The question is: what biaxial strain in the (0001) plane brings the effective hole mass of SiC (P6_3mc) to 0.725 mₑ, to within 0.003 mₑ? The calculations use PBE in VASP 6.6.1. For this question, the set of allowed settings is fixed: -1.5, -0.75, 0, +0.75 and +1.5 %.

At 0 %, the first run gives 0.619 mₑ. Too low. A single run does not say which way to change the setting, so the next run is at -1.5 %. It gives 0.726 mₑ. This is within the tolerance, so the search ends.